### Tuning the minimum optical phonon frequency of WSi2 (I4/mmm) by biaxial strain in the (001) plane

The aim is to find the biaxial strain in the (001) plane at which the minimum optical phonon frequency of WSi2 (I4/mmm) reaches 282.33 cm⁻¹, within 3.00 cm⁻¹. This is determined by calculations with PET-MAD-S 1.6 in UPET 0.3.1. Results may be obtained at -3.6, -2.4, -1.2 and 0 %, but not at intermediate or other settings.

The initial run is made at 0 % and gives 273.71 cm⁻¹. The value from the first run was too low, and that run already used an extreme setting. So the search can only go one way. −1.2 % comes next and gives 290.77 cm⁻¹. No setting was found. The results for −1.2 % and 0 % enclose the target of 282.33 cm⁻¹ without either lying within the tolerance. A straight line between them meets the target at about −0.6 %. Of the two, −1.2 % gives the nearer value, 290.77 cm⁻¹.